**A crystal with a target formation energy from a set of crystals that contain tungsten**

Target: a formation energy of −0.20 eV/atom, within 0.04 eV/atom, among 12 crystals that contain tungsten. Each candidate is calculated in turn with PET-OMAD-S in UPET. The table lists the mean nearest-neighbour distance of the candidates, taken from earlier calculations.

| candidate | mean nearest-neighbour distance (Å) |
|---|---|
| TaWMo2 (Heusler) | 2.74 |
| TaW2 (I4/mmm) | 2.74 |
| K2WCl6 (Fm-3m) | 2.59 |
| HfWN2 (C2/m) | 2.20 |
| Ta3Al2W3 (R32) | 2.59 |
| TiWN2 (P4/mmm) | 2.12 |
| NbW2CN2 (P3m1) | 2.16 |
| NbWMo2Ge8 (Pmmm) | 2.68 |
| Hf6W6BiSb3 (R3) | 2.71 |
| TaWMoP3 (Cm) | 2.45 |
| Ta2WMoN4 (P3m1) | 2.17 |
| TaWMo (Amm2) | 2.74 |

Earlier results for crystals that contain tungsten show that those with a larger mean nearest-neighbour distance mostly have a higher formation energy, which guides the choice.

1. The formation energy of NbW2CN2, the first candidate, comes out as −0.57 eV/atom.
2. Since the value falls short of the target, TaWMoP3 follows, with a larger mean nearest-neighbour distance (2.45 Å) and a result of −0.75 eV/atom.
3. With TaWMoP3, the result moved away from the target despite its mean nearest-neighbour distance. The mean nearest-neighbour distance is thus only a partial guide, and the search proceeds. To raise the result, TaWMo2 is chosen for its larger mean nearest-neighbour distance of 2.74 Å. It gives −0.12 eV/atom.
4. A straight line through the last two results puts the target at a mean nearest-neighbour distance of about 2.70 Å. Of those left, Hf6W6BiSb3 comes nearest (2.71 Å) and gives 0.08 eV/atom.
5. Against the rule of thumb, Hf6W6BiSb3 moved the result away from the target. The mean nearest-neighbour distance is not all that counts, and the search goes on. Since the value exceeds the target, K2WCl6 follows, with a smaller mean nearest-neighbour distance (2.59 Å) and a result of −1.36 eV/atom.
6. A linear estimate from the last two results gives a mean nearest-neighbour distance of about 2.69 Å. The closest remaining candidate, NbWMo2Ge8 at 2.68 Å, yields −0.22 eV/atom.

This crystal satisfies the target within tolerance and is the one sought.